Looking through films with (110) faces for a crystal with a given ionisation energy

The task is to find, among 10 films with (110) faces, a crystal with an ionisation energy of 6.1 eV, within 0.1 eV. Each candidate is calculated in turn with PBE in SIESTA 5.4.2. The geometries used here come from an earlier relaxation with PBEsol. Earlier work has given us the band gap for all candidates, shown in the following table.

| candidate | crystal structure | film | band gap (eV) |
|---|---|---|---|
| GaSb(110) | zinc blende | 10.8 Å | 0.6 |
| NaLaS2(110) | I4_1/amd | 6.1 Å | 1.8 |
| BN(110) | zinc blende | 8.9 Å | 2.3 |
| VCrO4(110) | Cmcm | 9.2 Å | 0.2 |
| InP(110) | zinc blende | 8.3 Å | 1.4 |
| Zr3Sn3Te2S10(110) | – | 8 Å, Te at the surface | 0.3 |
| ZnBe3O4(110) | Amm2 | 6.4 Å | 2.7 |
| Cs2PdF6(110) | Fm-3m | 9.5 Å | 2.0 |
| HfSiO4(110) | I4_1/amd | 9.3 Å | 4.5 |
| Y2Sc2InN5(110) | I4mm | 9.4 Å | 0.9 |

Earlier results for films with (110) faces show that those with a larger band gap mostly have a higher ionisation energy. We use this to guide the choice.

The first candidate is NaLaS2(110), with an ionisation energy of 4.1 eV. The value falls short, so we look for a larger band gap. ZnBe3O4(110) has 2.7 eV and gives 6.1 eV. That meets the target of 6.1 eV, and this crystal is the one we were after.